Calculations with CP2K 2026.2 at the optB88-vdW level are used to find the biaxial strain in the (001) plane at which ZrHfSi2O8 (I-4m2) has a density of 5.874 g/cm³ ± 0.020 g/cm³. No runs are provided outside the set -3, -1.5, 0, +1.5 and +3 %.

At 0 %, the first calculation yields 5.747 g/cm³.

The current value is too low. Since stretching a crystal usually lowers its density, the next setting is −1.5 %, which gives 5.863 g/cm³.

The result matches 5.874 g/cm³ within the tolerance. The search ends after two runs.